## Matching a wanted Debye temperature among crystals of space group Pm-3m that contain iodine

Among 11 crystals of space group Pm-3m that contain iodine, I looked for a Debye temperature of 186.29 K to within 6.00 K, calculating one candidate at a time with PBEsol in Quantum ESPRESSO. I started from earlier calculations, which provide the volume per atom of every candidate, as listed below.

| candidate | volume per atom (Å³) |
|---|---|
| Cs3NaI4 | 51.63 |
| Na4I3Cl | 30.68 |
| Rb4IBr3 | 42.44 |
| Rb4IF3 | 32.51 |
| Na4HI3 | 30.40 |
| Rb3LiI4 | 44.39 |
| Rb4I3Br | 46.60 |
| Li4IBr3 | 21.45 |
| Li4I3Cl | 23.76 |
| Li4H3I | 15.54 |
| K4IF3 | 27.84 |

For crystals of space group Pm-3m that contain iodine, earlier results show a clear tendency: a larger volume per atom mostly comes with a lower Debye temperature. I let this guide the choice.

1. The search opens with Rb4I3Br, whose Debye temperature turns out to be 115.64 K.
2. The value is too low, so the next candidate has a smaller volume per atom: Rb4IF3, at 32.51 Å³, giving 168.53 K.
3. Drawing a straight line through the last two results, I expect the target near a volume per atom of 27.78 Å³. The closest candidate left is K4IF3, at 27.84 Å³, which gives 224.34 K.
4. The linear estimate from the last two results is a volume per atom of about 31.02 Å³. Na4I3Cl, with 30.68 Å³, is nearest among those left and gives 178.77 K.
5. By a straight line through the last two points, the target should lie at a volume per atom near 30.21 Å³. I chose Na4HI3 (30.40 Å³) and got 182.18 K.

This is the crystal I was looking for, and the search ends after five runs.